Here we have 10 point defects in crystals that contain oxygen, and we want the one whose gap between filled and empty levels is 0.240 eV, within 0.050 eV. We'll compute gap between filled and empty levels candidate by candidate with PBE in GPAW 26.7.0.

Earlier calculations give us the change in volume per atom for each candidate, listed here:

```
candidate  crystal structure                                            defect  change in volume (%)
MgO                rock salt                                           12.5% F                  6.40
Y2SiGeO7                  Cm                         N-doped, cell of 33 atoms                  0.81
ZrHfSi2O8              I-4m2                                            25% Al                  1.69
GeSnO4                  Cmmm                        Sb-doped, cell of 24 atoms                  4.86
CaV2O6                  C2/m                                            25% Mo                  2.90
BiFeO3                   R3c                        Mn-doped, cell of 30 atoms                 -0.20
LaYO3                   P3m1  25% Ti, −1.2% biaxial strain in the (0001) plane                  1.07
TiSiO4                 F-43m                                            25% Al                  2.84
ZrHfTi2O8                 Pm                         P-doped, cell of 24 atoms                 -5.31
KAs4ClO6              P6/mmm                        Si-doped, cell of 36 atoms                 -0.51
```

In point defects in crystals that contain oxygen, the trend from earlier results is that the gap between filled and empty levels is mostly smaller where the change in volume per atom is larger. We'll let that guide the choice.

First up is CaV2O6 with 25% Mo: 0.000 eV. Since the result is below the target, we pick ZrHfSi2O8 with 25% Al with its smaller change in volume per atom of 1.69 %. That gives 0.000 eV. Too low. Next is N-doped Y2SiGeO7, whose change in volume per atom is smaller at 0.81 %, and it gives 1.198 eV. Fitting a straight line through the last two results, we'd want a change in volume per atom of roughly 1.51 %. LaYO3 with 25% Ti comes closest among the rest at 1.07 %. It gives 0.258 eV. So the search stops here: this crystal is the one, found after four runs.